The aim is to find, among 10 films that contain sodium, a crystal whose density of states near the Fermi level is 0.358 states/eV per atom within 0.030 states/eV per atom. Each candidate is calculated in turn with PBEsol in Quantum ESPRESSO 7.5.

Each candidate's mean nearest-neighbour distance is known from earlier calculations and appears in the following table.

| candidate | crystal structure | film | mean nearest-neighbour distance (Å) |
|---|---|---|---|
| NaAlGe(100) | P4/nmm | 6.2 Å | 2.734 |
| NaHg(001) | Cmcm | 7.7 Å | 3.042 |
| NaNiO2(100) | C2/m | 10.0 Å | 1.966 |
| NaZnSb(100) | P4/nmm | 6.6 Å | 2.803 |
| Na2HgSn(110) | F-43m | 7.6 Å | 3.029 |
| NaLi4Ag2Pb(110) | – | 9 Å, Na at the surface | 2.742 |
| Ba3NaN(11-20) | P6_3/mmc | 8.3 Å | 2.975 |
| Na2Au(101) | I4/mcm | 6.6 Å | 2.883 |
| NaCa2MgSi2(010) | – | 9 Å, Na at the surface | 2.824 |
| NaSr2La3(11-20) | – | 12 Å, Na at the surface | 3.436 |

For films that contain sodium, earlier results show that the density of states near the Fermi level is mostly higher when the mean nearest-neighbour distance is larger, so the next candidate is chosen with that in mind.

The first calculation, for NaSr2La3(11-20), gives 1.561 states/eV per atom. That is too high, so a crystal with a smaller mean nearest-neighbour distance comes next: NaAlGe(100), with 2.734 Å. It gives 0.296 states/eV per atom. Linear estimate from the last two results: a mean nearest-neighbour distance of about 2.768 Å. The closest remaining candidate is NaLi4Ag2Pb(110), at 2.742 Å, giving 0.382 states/eV per atom. This crystal is the one that was looked for, so the search ends here.